The search covers 9 films that contain zinc. Its aim is an ionisation energy of 6.666 eV, within 0.100 eV. Each step is one calculation with HISS in the unnamed plane-wave code. Relaxation of the structures was done separately, with HSE06. The table below lists one value per candidate. That value is the band gap, taken from earlier calculations.

```
candidate       crystal structure    film  band gap (eV)
ZnTe(11-20)                P6_422  11.4 Å           1.43
Ba3ZnN2O(110)              P4/mmm  11.5 Å           1.65
TaZn2N3(100)               Cmc2_1   9.7 Å           4.00
Zn2GaNO2(100)              Cmc2_1   9.6 Å           3.69
ZnP2(100)                  Pna2_1   9.2 Å           2.35
ZnMoO4(110)                  P2/c   3.6 Å           5.70
TiZnO3(10-11)                 R-3  12.5 Å           5.43
ZnCN2(110)                  I-42d  12.4 Å           5.15
Zn3Hg2Se5(100)               Imm2   6.2 Å           2.50
```

Among films that contain zinc, a larger band gap mostly goes with a higher ionisation energy. This rule comes from earlier results. It is used to pick the next candidate.

1. The first candidate is ZnMoO4(110). Its ionisation energy comes out as 9.406 eV.
2. The value is too high. The search moves to a smaller band gap. For Zn2GaNO2(100), with 3.69 eV, the result is 6.740 eV.

This is the crystal sought. The search stops after two runs.